The question is this. At which thickness of a film with (110) faces does the band gap of NaC (I4_1/acd) reach 3.226 eV, within 0.020 eV? We answer it with calculations using PBE in VASP 6.6.1. The choice is restricted. Runs are possible at 4.8, 7.2, 9.6 and 12 Å, and not at values in between.

Our first run is at 4.8 Å. It yields 3.683 eV.

The first setting tried was the outermost one available. The value it produced was too high. Only one direction is left open. The next run uses 9.6 Å and returns 3.347 eV.

The direction was right and the step too short. A run further on, at 12 Å, gives 3.224 eV.

We are now within the tolerance, and the search is complete.